FeCo2Si (Heusler): biaxial strain in the (001) plane required for a target in-plane stress

Calculations with MACE-MPA-0 in MACE serve to find the biaxial strain in the (001) plane at which the in-plane stress of FeCo2Si (Heusler) equals -1.30 GPa within 0.20 GPa. Calculations are available only at -1, -0.5, +0.5 and +1 %.

A first calculation at +1 % gives 1.81 GPa.

The value so far is too high. Since more stretching needs more tensile stress, the next setting is +0.5 %, which gives 0.85 GPa.

Drawn through the last two runs, a straight line meets the target at about -0.62 %. The next run is at -0.5 %, the nearest setting, and gives -0.72 GPa.

By a linear estimate from the last two runs, the target lies at about -0.87 %. The nearest setting, -1 %, yields -1.32 GPa.

With this value inside the tolerance, no further runs are needed.